Using r2SCAN0 in VASP 6.6.1, I look for the biaxial strain in the (001) plane at which the band gap of GaCuS2 (I-42d) equals 3.057 eV, within 0.006 eV. For the structures themselves I relied on a prior relaxation with HSE06. Runs are available at -1.5, -0.75, 0, +0.75 and +1.5 % and at no other setting.

My first run, at 0 %, gives 3.108 eV. Too high, but from one point I do not know which way to move. A second run at +0.75 % gives 3.081 eV. I fit a straight line to the last two runs and read off about +1.42 %. The run at +1.5 %, the nearest available setting, gives 3.057 eV. At +1.5 % I get 3.057 eV, which meets the target of 3.057 eV. The search took three runs.